The strain along [11-20] under uniaxial stress at which the density of WO3 (P6/mmm) reaches 6.413 g/cm³, within 0.010 g/cm³, was determined by calculations with HSE06 in the unnamed code. Only -2.4, -1.2, 0, +1.2 and +2.4 % are available as settings for these runs.

The first run, at 0 %, gave 6.518 g/cm³. Because the result so far was too high and stretching a crystal usually lowers its density, +1.2 % was chosen next. It gave 6.462 g/cm³. From a straight line through the last two runs, the target is expected at about +2.2 %. The closest available setting is +2.4 %, and it gave 6.408 g/cm³. This lies within the tolerance, and the search was stopped after three runs.